**Selecting from crystals of three elements a crystal with a wanted band gap**

Find, among 10 crystals of three elements, one with a band gap of 2.709 eV within 0.300 eV. Each candidate is calculated in turn with G0W0@PBE in VASP. The structures had been relaxed beforehand with a different method, PBEsol. The candidates, with their known mean atomic mass:

```json
[
  {"candidate": "NaLi2F3 (Immm)", "mean atomic mass (u)": 15.64},
  {"candidate": "MgSiO3 (R3c)", "mean atomic mass (u)": 20.08},
  {"candidate": "WMoO6 (Pmm2)", "mean atomic mass (u)": 46.97},
  {"candidate": "CaSO4 (I4_1/a)", "mean atomic mass (u)": 22.69},
  {"candidate": "CaZn3O4 (P3m1)", "mean atomic mass (u)": 37.53},
  {"candidate": "Si3GeO8 (Immm)", "mean atomic mass (u)": 23.74},
  {"candidate": "NaLiS (P6_3/mmc)", "mean atomic mass (u)": 20.66},
  {"candidate": "Na3PSe4 (I-43m)", "mean atomic mass (u)": 51.98},
  {"candidate": "NaNbO3 (P4/mbm)", "mean atomic mass (u)": 32.78},
  {"candidate": "Ga4InP5 (I-4)", "mean atomic mass (u)": 54.86}
]
```

Earlier results for crystals of three elements show that a higher mean atomic mass mostly goes with a smaller band gap. This guides the choice.

First, NaLiS. Its band gap comes out as 4.771 eV. To bring the value down, we choose a higher mean atomic mass. Si3GeO8 has 23.74 u and gives 6.587 eV. The result for Si3GeO8 moved away from the target, against the rule of thumb, so mean atomic mass is not all that counts. The search goes on. Since the value is too high, CaZn3O4 follows, its mean atomic mass being higher at 37.53 u. It yields 2.364 eV. The last two results, on a straight line, meet the target at a mean atomic mass of about 36.40 u. Nearest among those left: NaNbO3, 32.78 u, giving 2.691 eV. This is the crystal sought, found after four runs.